Among 9 crystals of space group P-42m, we look for one whose Debye temperature comes to 215.9 K, with a tolerance of 7.0 K. We compute the Debye temperature candidate by candidate, using PET-OMat-S+D3(BJ) in UPET 0.3.1. From earlier calculations, I already know the mean nearest-neighbour distance of every candidate:

```
candidate  mean nearest-neighbour distance (Å)
Cd4TeSe2S                               2.6205
Zn4Te2SeS                               2.4523
Mg4Te2SeS                               2.5610
In4Sb2AsP                               2.6637
Ga5CuS8                                 2.2717
AlGa2BN4                                1.7443
In4SbAs2P                               2.6339
Zn4TeSe2S                               2.4220
Cd4Te2SeS                               2.6468
```

To choose the next candidate, I rely on earlier results for crystals of space group P-42m: those with a larger mean nearest-neighbour distance mostly have a lower Debye temperature. The first candidate is Ga5CuS8, and its Debye temperature is 352.5 K. Because the result is too high, we move to a larger mean nearest-neighbour distance and choose Zn4Te2SeS (2.4523 Å). Its result is 246.1 K. From a linear estimate based on the last two results, we expect the target near a mean nearest-neighbour distance of 2.5036 Å. The nearest remaining candidate is Mg4Te2SeS, at 2.5610 Å, which yields 217.6 K. This matches 215.9 K within the tolerance, so the search ends here after three runs.